In this exercise we look for the number of layers at which InS (R-3m) has a band gap of 1.546 eV, within 0.040 eV. The calculations are done with r2SCAN+D3(BJ)-ATM+SOC in the unnamed code. We are restricted to the settings 1, 2, 3 and 4 layers, and no other runs can be performed.

Our first run is made at 2 layers, and it gives 1.757 eV.
The value is above the target. Since one run alone does not show the direction, we try 3 layers next and obtain 1.552 eV.
That is close enough to 1.546 eV to meet the tolerance, and the search is therefore finished.